**Finding a crystal with a set density of states near the Fermi level among crystals of the CdI2 type that contain tellurium**

One of 11 crystals of the CdI2 type that contain tellurium is wanted whose density of states near the Fermi level is 0.586 states/eV per atom within 0.020 states/eV per atom. The density of states near the Fermi level comes from r2SCAN+rVV10 runs in VASP, one crystal per run. The candidates and their mean nearest-neighbour distances, as obtained in earlier calculations:

```json
[
  {"candidate": "VTe2", "mean nearest-neighbour distance (Å)": 2.72},
  {"candidate": "Te2C", "mean nearest-neighbour distance (Å)": 2.47},
  {"candidate": "HfTe2", "mean nearest-neighbour distance (Å)": 2.88},
  {"candidate": "IrTe2", "mean nearest-neighbour distance (Å)": 2.66},
  {"candidate": "PdTe2", "mean nearest-neighbour distance (Å)": 2.72},
  {"candidate": "ZrTe2", "mean nearest-neighbour distance (Å)": 2.91},
  {"candidate": "RhTe2", "mean nearest-neighbour distance (Å)": 2.65},
  {"candidate": "TiTe2", "mean nearest-neighbour distance (Å)": 2.77},
  {"candidate": "PtTe2", "mean nearest-neighbour distance (Å)": 2.70},
  {"candidate": "NiTe2", "mean nearest-neighbour distance (Å)": 2.58},
  {"candidate": "ReTe2", "mean nearest-neighbour distance (Å)": 2.71}
]
```

The mean nearest-neighbour distance serves as a guide here, since earlier results for crystals of the CdI2 type that contain tellurium show that a larger mean nearest-neighbour distance mostly comes with a lower density of states near the Fermi level.

The calculation for RhTe2, the first candidate, yields 0.520 states/eV per atom.

Since that is too low, NiTe2, with a smaller mean nearest-neighbour distance of 2.58 Å, is next. Result: 0.511 states/eV per atom.

The result for NiTe2 moved away from the target, against the rule of thumb, so the mean nearest-neighbour distance is not all that matters. Since that is too low, Te2C, with a smaller mean nearest-neighbour distance of 2.47 Å, is next. Result: 0.599 states/eV per atom.

This is the crystal that was looked for. Total: three runs.